At which biaxial strain in the (0001) plane does the minimum direct gap of ZnS (wurtzite) reach 3.06 eV, within 0.01 eV? This section answers the question with HSE06@PBE calculations in GPAW 26.7.0. Note the two steps: the structures were relaxed with PBE, and the properties were calculated afterwards with a different method. The runs can only be made at the following settings: -2, -1, 0, +1 and +2 %.

As a starting point, we take 0 %. The result is 3.21 eV. The value is above the target. With only one run, the direction is not yet known, so we try +2 % next, which gives 3.06 eV. With this result close enough to 3.06 eV, the search ends after two runs.